I want to know at which pressure the lattice parameter a of Ca3H2I4 (I4/mmm) comes to 8.60 Å, within 0.04 Å. To find out, I run r2SCAN calculations in GPAW 26.7.0. I can only run the calculation at the following settings: 0, 1.5, 3 and 6 GPa.

At 0 GPa the calculation gives 9.05 Å.

My result is too high at this point. Since pressure usually shortens the lattice parameters, the next setting should be 3 GPa. It gives 8.61 Å.

This is within the tolerance, so the search ends here.